**Which of the films with (100) faces has the required ionisation energy?**

We are given 12 films with (100) faces and wish to find one whose ionisation energy lies within 0.10 eV of 5.37 eV. The ionisation energy is computed for a single candidate at a time, with PBE0@PBE in GPAW 26.7.0. It should be borne in mind that the atomic positions and cell shapes come from a prior relaxation with PBEsol. The following table lists the band gap of the candidates, as found in earlier calculations.

\begin{tabular}{lrrr}
\hline
candidate & crystal structure & film & band gap (eV) \\
\hline
Pb5Te2Se3(100) & C2/m & 12.7 Å & 1.95 \\
Mg5ZnO6(100) & C2/m & 19.0 Å & 5.63 \\
AlInO3(100) & C2/m & 6.3 Å & 4.93 \\
Al3In2As5(100) & Imm2 & 6.2 Å & 1.55 \\
K2S3(100) & Cmc2\_1 & 3.6 Å & 3.60 \\
Si3GeSn2(100) & I-4m2 & 6.2 Å, H-capped & 2.34 \\
Li3Al2GaO6(100) & C2/m & 8.7 Å & 4.88 \\
YPO4(100) & – & 10 Å, O at the surface & 7.56 \\
GaIn2AsP2(100) & Imm2 & 8.2 Å & 2.51 \\
MgZn4S5(100) & I-4 & 4.3 Å & 3.99 \\
Sr2MgB2O6(100) & C2/m & 7.9 Å & 5.53 \\
Y2Si3N4O3(100) & P-42\_1m & 7.6 Å & 3.38 \\
\hline
\end{tabular}

In earlier results for films with (100) faces, those with a larger band gap have mostly had a higher ionisation energy, so we choose candidates with this in mind.

We begin with Li3Al2GaO6(100), and its ionisation energy is found to be 6.76 eV. The result is above the target. The next candidate should have a smaller band gap, and Si3GeSn2(100), at 2.34 eV, gives 5.30 eV. So this is the crystal we were seeking, and no further candidates need be examined.